Which pressure brings the lattice parameter b of NbSnO4 (Cmmm) to 6.853 Å, within 0.007 Å? PBEsol calculations in VASP 6.6.1 give the answer. We can run at 0, 3, 6 and 9 GPa only.

First run at 9 GPa: 6.808 Å.

The current result is too low. This points to 3 GPa, because pressure usually shortens the lattice parameters, and the run at 3 GPa gives 6.871 Å.

A straight line through the last two runs reaches the target at about 4.7 GPa. The nearest available setting, 6 GPa, gives 6.838 Å.

The results for 3 GPa and 6 GPa lie on either side of the target 6.853 Å, but neither is within tolerance. The closest is 6 GPa at 6.838 Å. A straight line between the two results reaches the target at about 4.6 GPa.